Si5Ge6Sn (Cm): adjusting strain along [100] under uniaxial stress to reach a wanted transverse strain

At what strain along [100] under uniaxial stress does the transverse strain of Si5Ge6Sn (Cm) come to -0.37 %, within 0.05 %? Calculations with PET-OMAD-S in UPET 0.3.1 will settle this. It is worth stating the constraint explicitly: the only settings available for runs are -2.4, -1.2, +1.2 and +2.4 %.

At +2.4 %, the starting point, the result is -0.52 %.

The value so far is too low. Since a crystal that is stretched in one direction usually shrinks across it, the next setting should lie on the side this indicates, and so we take -1.2 %, which gives 0.28 %.

A straight line through the last two runs reaches the target at about +1.7 %. The nearest available setting is +1.2 %, and it gives -0.26 %.

So the search stops short. The results for +1.2 % and +2.4 %, which are adjacent settings, bracket the target of -0.37 %, but neither is close enough. Of the two, +1.2 % comes nearer, at -0.26 %. Drawing a straight line between them, the target would be reached at about +1.7 %.